## Selecting a crystal from point defects in crystals that contain nitrogen by its defect formation energy

Among 11 point defects in crystals that contain nitrogen, we seek one whose defect formation energy equals 4.5 eV within 0.3 eV, evaluating the candidates one after another with PBEsol in the unnamed code.

For each candidate, the outward shift of the neighbours has already been calculated, and these values are collected in the following table.

```
candidate,crystal structure,defect,mean outward shift of neighbours (Å)
HfN,NiAs type,"Hf vacancy, cell of 35 atoms",0.094
Sc2AlGaN4,I-4,"Al vacancy, cell of 31 atoms",0.497
Hf3TiN4,C2/m,"N vacancy (site 4 of 5), cell of 47 atoms",0.033
Ta2CN,Cmc2_1,"Ta vacancy, cell of 31 atoms",0.147
NbMoN2,P-6m2,"Nb vacancy, cell of 35 atoms",0.079
ZrHfN2,P-6m2,"Zr vacancy, cell of 47 atoms",0.072
ZrSi3Ge2N8,Cc,"Si-on-Ge antisite (site 1 of 2), cell of 28 atoms",-0.083
Hf2Ti2C3N,R-3m,"N vacancy, cell of 31 atoms",0.084
Zr3SiGe2N8,Imm2,"N vacancy (next to 1 Ge and 3 Zr), cell of 27 atoms",0.025
Ga2In2AsN3,R3m,"N vacancy (next to 1 Ga and 3 In), cell of 31 atoms",-0.078
Si3Ge3N8,Cc,"Ge vacancy (site 1 of 3), cell of 27 atoms",0.260
```

Earlier results for point defects in crystals that contain nitrogen show that those with a larger outward shift of the neighbours mostly have a higher defect formation energy, and this guided the choice of candidates.

For the first candidate, the Al vacancy in Sc2AlGaN4, the calculation gives 9.5 eV. To bring the result down, we choose a crystal with a smaller outward shift of the neighbours, the Ge vacancy in Si3Ge3N8 at 0.260 Å, which gives 7.5 eV. The result is above the target, so the Hf vacancy in HfN, with a smaller outward shift of the neighbours of 0.094 Å, is calculated next and gives 0.2 eV. The straight line through the last two points reaches the target at an outward shift of the neighbours near 0.192 Å, and the Ta vacancy in Ta2CN, whose outward shift of the neighbours of 0.147 Å is closest among those left, yields 4.5 eV. Its value matches the target of 4.5 eV within the tolerance, so this crystal is the one the search was looking for.